Finding the biaxial strain in the (001) plane at which Ti2Pd (I4/mmm) reaches a target basal-plane Drude plasma energy

In this protocol the biaxial strain in the (001) plane is varied until the basal-plane Drude plasma energy of Ti2Pd (I4/mmm), calculated with PBEsol in GPAW 26.7.0, matches 4.773 eV within 0.003 eV. Only the settings -1.5, -0.75, 0, +0.75 and +1.5 % are admissible in the runs, which means that the search proceeds over these values alone.

Starting at 0 %, we obtain 4.744 eV.
This value is too low, and since a single run does not show which way to go, a second run is made at +0.75 %. It gives 4.773 eV.
With this value inside the tolerance, the search is complete after two runs.